The question considered here is which number of layers brings the minimum direct gap of GeBiTe3 (P-31m) to 1.76 eV, to within 0.05 eV. It is answered by calculations in the unnamed code with r2SCAN+D3(BJ). Runs were possible at 1, 2, 3 and 4 layers only, and the discussion below is confined to these settings.

As a starting point, the calculation at 4 layers gives 0.82 eV. The value obtained at the extreme setting used first is too low. This leaves only the settings on one side to be examined, beginning with 2 layers, for which the calculation gives 1.18 eV. Proceeding in the same direction, as the last step was insufficient, the next run at 1 layer yields 1.73 eV. The deviation from the target is within the tolerance. The search is accordingly complete after three runs.

The table that follows records each run in turn, from the first to the last.

```
layers	minimum direct gap (eV)
4	0.82
2	1.18
1	1.73
```